This section finds the pressure at which Zn2CdHgS4 (P3m1) has a band gap of 0.860 eV, within 0.009 eV. The runs use PBE in GPAW 26.7.0. Values can be obtained at 0, 2, 4, 6 and 8 GPa, but not in between.

The first setting is 0 GPa. It gives 0.712 eV. Too low a result at the end of the range leaves only one direction open. The first run gave such a result. The next run therefore uses 2 GPa. It yields 0.771 eV. The target is not yet reached, though the step went the right way. The next run at 6 GPa gives 0.857 eV. This meets the target of 0.860 eV within the tolerance. The search is complete.